Finding the biaxial strain in the (0001) plane that gives Zn2TeS (R3m) the wanted volume per atom

For Zn2TeS (R3m), we search for the biaxial strain in the (0001) plane that gives a volume per atom of 23.453 Å³, within 0.040 Å³. Each run uses PBEsol in Quantum ESPRESSO 7.5. We can run the calculations only at 0, +0.75, +1.5 and +2.25 %.

We begin with +1.5 %, which gives 23.916 Å³. So far the result is too high. We know that stretching a crystal usually gives it more volume, so the next run uses 0 % and gives 23.428 Å³. We reach the target with 0 %, which gives 23.428 Å³. To hit 23.453 Å³ exactly, interpolation between the runs points to about +0.077 %.